### Searching among crystals with the cubic perovskite structure for a chosen minimum direct gap

This search asks which of 13 crystals with the cubic perovskite structure reaches a minimum direct gap of 3.70 eV, with a tolerance of 0.10 eV. The calculations use LDA in FLEUR and treat the candidates one by one. It is important to know that the atomic positions and cell shapes came from an earlier relaxation with r2SCAN.

For each candidate the mean atomic mass is known in advance, as the following table shows.

```
candidate,mean atomic mass (u)
CsCaBr3,82.5
BaZrO3,55.3
PbTiO3,60.6
ScAlO3,24.0
CsPbCl3,89.3
CaHfO3,53.3
BaSnO3,60.8
CsCdBr3,97.0
CsGeCl3,62.4
KPbBr3,97.2
CaTiO3,27.2
NaCaBr3,60.6
AlBiO3,56.8
```

A helpful pattern comes from earlier results for crystals with the cubic perovskite structure: when the mean atomic mass is higher, the minimum direct gap is mostly smaller. We use this to decide where to look. We begin with KPbBr3, whose minimum direct gap comes out as 1.50 eV. That falls short of the target, so we move to a lower mean atomic mass and calculate BaZrO3 (55.3 u). The result is 3.31 eV. A linear estimate from the last two results gives a mean atomic mass of about 46.3 u. The closest remaining candidate is CaHfO3, at 53.3 u. The result is 3.76 eV. That is close enough to 3.70 eV, which makes this crystal the one we wanted. We needed three runs to find it.